Search for the biaxial strain in the (11-20) plane that brings the volume per atom of CoPdSO (R3m) to 13.60 Å³, within 0.03 Å³, using PBE calculations in CP2K. Only -2, -1, 0, +1 and +2 % can be run, and nothing else is available.

Starting at 0 % gives 13.29 Å³. The result is too low, and stretching a crystal usually gives it more volume. Moved to +1 % accordingly, which gives 13.43 Å³. From a linear estimate the target lies at about +2.2 %. The run at +2 %, as near as is available, gives 13.58 Å³. This is close enough to 13.60 Å³, so the search ends here, after three runs.

The table below gives every run, in the order carried out.

```
strain (%),volume per atom (Å³)
0,13.29
1,13.43
2,13.58
```